**Finding the strain along [100] under uniaxial stress that gives a target transverse strain for PbBr2 (Pnma)**

Target: transverse strain of PbBr2 (Pnma) equal to 0.24 % within 0.04 %, varying strain along [100] under uniaxial stress. Method r2SCAN+rVV10, code VASP. There are no runs outside -2, -1, +1 and +2 %, so intermediate settings cannot be checked.

Starting at +2 % gives -0.42 %.

The value so far is too low. Since a crystal that is stretched in one direction usually shrinks across it, the next setting to try is -1 %, which gives 0.23 %. The target was 0.24 %, and this result is within the tolerance, which ends the search.